There are 17 crystals of three elements to choose from, and the aim is a volume per atom of 23.477 Å³, within 0.700 Å³. Each candidate's volume per atom is computed separately at the PBE+D3(BJ) level in GPAW.

The table below gives the mean atomic mass of each candidate, which is known in advance.

| candidate | structure | mean atomic mass (u) |
|---|---|---|
| WMoS4 | P2/m | 68.01 |
| Pt2PBr | R3m | 125.26 |
| LiAlI4 | Pban | 90.25 |
| ScInO3 | P3m1 | 41.55 |
| TaSbC2 | P6_3mc | 81.68 |
| W3Se2S4 | Cm | 93.08 |
| TiSnSe4 | P-3m1 | 80.41 |
| LiCuBr2 | P-4m2 | 57.57 |
| Mo2Se3S | P2/m | 76.81 |
| ZnSnAs2 | R3m | 83.48 |
| Ga5In3Se8 | Cm | 82.80 |
| ReMo3Se8 | Pmm2 | 92.15 |
| SrSnO2 | P4mm | 59.58 |
| Bi5SbTe9 | Cm | 154.34 |
| TiMoS4 | Pm | 45.34 |
| TaTeSe | R3m | 129.17 |
| AlB2As3 | P-6m2 | 45.56 |

For crystals of three elements, previous results indicate that the volume per atom tends to be larger when the mean atomic mass is higher. This tendency informs which candidate is tried.

The calculation for LiCuBr2, the first candidate, yields 22.059 Å³.

This is too low, so a crystal with a higher mean atomic mass is taken next: WMoS4, whose mean atomic mass is 68.01 u. It gives 17.011 Å³.

The result for WMoS4 has moved away from the target, contrary to the rule of thumb, so the mean atomic mass is evidently not all that matters. The search continues nonetheless. Being too low, the result points towards a higher mean atomic mass. The choice falls on W3Se2S4 (93.08 u), which gives 18.140 Å³.

To raise the result, a candidate with a higher mean atomic mass is needed, and Pt2PBr (125.26 u) is calculated next, giving 19.739 Å³.

The value lies below the target, and Bi5SbTe9, whose mean atomic mass of 154.34 u is higher, is tried next. The result is 33.170 Å³.

On a linear estimate from the last two results, the target corresponds to a mean atomic mass of roughly 133.35 u. The closest remaining candidate is TaTeSe, at 129.17 u, which yields 23.332 Å³.

This crystal therefore meets the requirement, and the search is complete.